The aim is to find which of 8 crystals of three elements has a minimum direct gap of 3.8 eV, within 0.1 eV. The minimum direct gap is calculated for one candidate at a time, with LDA in GPAW 26.7.0. Structural relaxation preceded these calculations and was done with r2SCAN.

The following table lists the mean atomic mass, which is known for every candidate.

| candidate | mean atomic mass (u) |
|---|---|
| LiTaN2 (R-3m) | 53.98 |
| Mg3ZnTe4 (Cmmm) | 81.09 |
| Ga5InP6 (Cm) | 54.11 |
| MgGa2Se4 (I-42m) | 68.52 |
| ScGaN2 (P3m1) | 35.67 |
| SiGeO4 (P312) | 27.45 |
| SrZrO2 (R3m) | 52.71 |
| YTlS2 (R-3m) | 89.35 |

The choice of candidates rests on earlier results for crystals of three elements. In these, the minimum direct gap is mostly smaller where the mean atomic mass is higher.

The search starts with Ga5InP6, which gives 1.2 eV. Since the result is too low, SiGeO4 is chosen next for its lower mean atomic mass of 27.45 u. It yields 4.3 eV. Line through the last two results: mean atomic mass ≈ 31.75 u. Nearest candidate left is ScGaN2 at 35.67 u. It gives 2.3 eV. The search ended after three runs without a match. The results so far and the rule that guided the search place the wanted crystal at a mean atomic mass between 27.45 u and 35.67 u. None of the untried candidates has a mean atomic mass in that interval. The closest result was that of SiGeO4, at 4.3 eV.